**Locating the biaxial strain in the (001) plane that yields the required band gap in CaTiPb2O6 (P4mm)**

At which biaxial strain in the (001) plane does the band gap of CaTiPb2O6 (P4mm) come to 0.69 eV, within 0.01 eV? Calculations with PBEsol, run in GPAW 26.7.0, are used to find out. Results can only be obtained for -0.75, 0, +0.75 and +1.5 %.

At 0 %, the first calculation gives 0.61 eV.

This lies below the target. To establish the direction, a second run is carried out at +1.5 %, which gives 0.69 eV. This meets the target within the tolerance, so the search is complete after two runs.